## Reaching a target volume per atom in ZrHfO4 (Pmmn) by adjusting the strain along [010] under uniaxial stress

Which strain along [010] under uniaxial stress gives ZrHfO4 (Pmmn) a volume per atom of 11.417 Å³, within 0.006 Å³? Calculations with PBE, carried out in GPAW, settle this. No settings other than 0, +1, +2 and +3 % can be run.

Starting at 0 %, the calculation returns 11.384 Å³.

The value so far is too low. It is known that stretching a crystal usually gives it more volume. The next run therefore uses +2 %, which gives 11.462 Å³.

A linear estimate from the last two results points to about +0.8 %. The closest setting that can be used is +1 %. It yields 11.421 Å³.

This lies within the tolerance of the target, and the search ends.